We want the volume per atom of LiMg2Mn3O8 (R3m) to be 9.75 Å³, within 0.03 Å³. The question is which biaxial strain in the (0001) plane gives this. Calculations with PBEsol in VASP 6.6.1 answer it. A calculation is possible at -3.6, -2.4, -1.2 and 0 %, but at no other setting.

At 0 %, the first calculation gives 9.81 Å³. We have a value that is too high. It is known that stretching a crystal usually gives it more volume. This points to -1.2 % as the next setting. That run gives 9.66 Å³. The settings -1.2 % and 0 % are neighbours. The target 9.75 Å³ lies between their results, but neither result is within the tolerance. The closest is 0 %, with 9.81 Å³. A straight line between the two results reaches the target at about -0.5 %.